## Selection from films with (100) faces by electron affinity

The electron affinity is calculated with PBEsol in VASP 6.6.1 for one candidate at a time, until one of 13 films with (100) faces gives 5.1 eV within 0.1 eV.

Earlier calculations give the following values of band gap for the candidates.

| candidate | crystal structure | film | band gap (eV) |
|---|---|---|---|
| NaScZn4N4(100) | P2/m | 11.5 Å | 0.80 |
| Al5As4P(100) | I-4m2 | 8.0 Å | 1.06 |
| TiAg4S4(100) | I-42m | 8.8 Å | 0.54 |
| AlIn4As3P2(100) | I-4m2 | 4.2 Å | 1.58 |
| Al2GaP2N(100) | Imm2 | 3.6 Å | 1.23 |
| Ca4Bi2O(100) | I4/mmm | 4.7 Å | 0.65 |
| CaMnO3(100) | Pnma | 10.6 Å | 0.35 |
| AlGa4As5(100) | Imm2 | 4.0 Å | 1.59 |
| TeO2(100) | P4_32_12 | 9.6 Å | 2.66 |
| Sc2O3(100) | C2/m | 5.6 Å | 3.78 |
| CdPbS2(100) | Pmn2_1 | 5.8 Å | 0.75 |
| Si9C(100) | Imm2 | 3.7 Å | 0.74 |
| Ga2AsN(100) | Pmn2_1 | 3.6 Å | 1.97 |

For films with (100) faces, earlier calculations indicate that the electron affinity is mostly smaller where the band gap is larger. Candidates are selected with this in mind.

An electron affinity of 4.4 eV is obtained for Al5As4P(100), the first candidate. Since the value is too low, CaMnO3(100) is calculated next for its smaller band gap of 0.35 eV. The result is 5.1 eV. The search among the crystals ends here, since this one fulfils the condition.